For AlSb (zinc blende), we look for the pressure that gives a lattice parameter a of 6.093 Å within 0.007 Å. Each run is a calculation with PET-OMAD-S in UPET 0.3.1. Each run must use one of the following settings: 0, 0.5, 1 and 2 GPa.

A first calculation is made at 0 GPa. The result is 6.155 Å. Because the current value is too high and pressure usually shortens the lattice parameters, the setting is moved accordingly. The run at 0.5 GPa gives 6.134 Å.

The last two runs suggest, by a linear estimate, a setting of about 1.48 GPa. The closest one available is 1 GPa, and it yields 6.114 Å. A linear estimate from the last two runs places the target near 1.52 GPa. We therefore run at 2 GPa, the closest setting available, and obtain 6.080 Å. The results for the neighbouring settings 1 GPa and 2 GPa enclose the target of 6.093 Å, but both miss the tolerance. Of the two, 2 GPa is closer, at 6.080 Å. A linear fit between them suggests that the target would be met at about 1.62 GPa.

The following table records each of the preceding runs, arranged in the order in which they were made.

<table>
<tr><th>pressure (GPa)</th><th>a (Å)</th></tr>
<tr><td>0</td><td>6.155</td></tr>
<tr><td>0.5</td><td>6.134</td></tr>
<tr><td>1</td><td>6.114</td></tr>
<tr><td>2</td><td>6.080</td></tr>
</table>